The candidates are 16 crystals of space group P-4m2, and the target is an effective electron mass of 0.44 mₑ, within 0.04 mₑ. Calculations with r2SCAN in GPAW 26.7.0 treat them one at a time.

Earlier calculations give the band gap of each candidate, listed in the table below.

\begin{tabular}{lr}
\hline
candidate & band gap (eV) \\
\hline
GePbC2 & 0.564 \\
TiSiC2 & 0.827 \\
ZnCdTe2 & 1.378 \\
GaAlP2 & 1.914 \\
Zr3HfS8 & 1.192 \\
MgZn3Se4 & 2.166 \\
CsTl3Sn2Cl12 & 3.014 \\
ZnCdO2 & 0.341 \\
CsKMgTe2 & 1.805 \\
RbMgScN2 & 1.693 \\
Hf3TiO8 & 2.750 \\
Y3AgAs2Te2 & 1.296 \\
Sc3AgAs2Te2 & 1.122 \\
Si3SnO8 & 4.344 \\
Al2BiAs & 0.580 \\
HfSnC2 & 0.961 \\
\hline
\end{tabular}

Among crystals of space group P-4m2, a larger band gap mostly goes with a larger effective electron mass, according to earlier results. The search uses this trend to pick the next candidate.

1. Si3SnO8 comes first and gives 0.76 mₑ.
2. The next candidate, CsTl3Sn2Cl12, has a smaller band gap of 3.014 eV, chosen because the last result was too high. Its result is 0.52 mₑ.
3. A linear estimate from the last two results places the target near a band gap of 2.571 eV. The closest remaining candidate is Hf3TiO8 (2.750 eV), which yields 1.43 mₑ.
4. With Hf3TiO8, the result moved the wrong way, a sign that the band gap does not determine everything. The search proceeds nonetheless. Since the result exceeds the target, the next choice is GePbC2, whose band gap of 0.564 eV is smaller. It yields 0.07 mₑ.
5. Following a straight line through the two latest results, the target lies at a band gap near 1.159 eV, so Zr3HfS8 (1.192 eV), the nearest remaining candidate, is tried and gives 0.24 mₑ.
6. Joining the last two points by a straight line gives about 1.931 eV as the band gap for the target. Among those left, GaAlP2 at 1.914 eV is nearest, with a result of 0.48 mₑ.

This crystal is the one sought, which ends the search after six runs.